To find a crystal with a band gap of 1.849 eV, within 0.100 eV, among 12 crystals that contain scandium, the candidates are calculated successively with PBEsol in VASP.

The mean nearest-neighbour distance of each candidate is known from earlier calculations and is listed below.

| candidate | mean nearest-neighbour distance (Å) |
|---|---|
| Sc2GeTe4 (Cccm) | 2.88 |
| Sr3Sc2HfO9 (P-3m1) | 2.20 |
| Sc3TiRu4 (Im-3m) | 2.71 |
| YSc3Si6N8O6 (Cm) | 1.76 |
| Sc7V (P-6m2) | 3.03 |
| YScN2 (P-3m1) | 2.33 |
| ScIn5N6 (P31m) | 2.13 |
| RbScO2 (P6_3/mmc) | 2.24 |
| ScIn2N3 (P-3m1) | 2.28 |
| Rb2ScInF6 (Fm-3m) | 2.31 |
| ScZr2AgO6 (I-42m) | 2.15 |
| ScAl2N3 (I-4m2) | 1.94 |

The choice is guided by a trend in earlier results for crystals that contain scandium: those with a larger mean nearest-neighbour distance mostly show a smaller band gap.

1. The search begins with ScIn2N3, whose band gap is calculated to be 1.181 eV.
2. Being too low, this value points to a crystal with a smaller mean nearest-neighbour distance. ScZr2AgO6, with 2.15 Å, is calculated next and gives 1.808 eV.

The result matches the target of 1.849 eV, so this crystal is the one sought.